**Searching crystals of space group I4/mcm for a given mean nearest-neighbour distance**

Of 10 crystals of space group I4/mcm, one is sought whose mean nearest-neighbour distance is 2.59 Å, within 0.02 Å. Runs use r2SCAN in GPAW 26.7.0, one candidate after another.

Below are the candidates and their already known mean atomic mass.

```
candidate  mean atomic mass (u)
TlAgI2                    141.5
NaInTe2                    98.3
YTlSe2                    112.8
Ga5Pd                      75.8
CdPbS2                     95.9
NbV4Si3                    47.6
HgPbS2                    118.0
InTlS2                     95.8
LiGaTe2                    83.0
CaPbO3                     59.1
```

Earlier results suggest a rule for crystals of space group I4/mcm. Those with a higher mean atomic mass mostly show a larger mean nearest-neighbour distance, and the next candidate is picked accordingly.

CaPbO3 is calculated first and gives 2.20 Å. The result falls short. Choosing a higher mean atomic mass leads to NaInTe2 (98.3 u), which gives 3.00 Å. A straight line through the last two results puts the target at a mean atomic mass of about 78.2 u. Of those left, Ga5Pd comes nearest (75.8 u) and gives 2.59 Å. That result meets the target of 2.59 Å, and the search stops after three runs.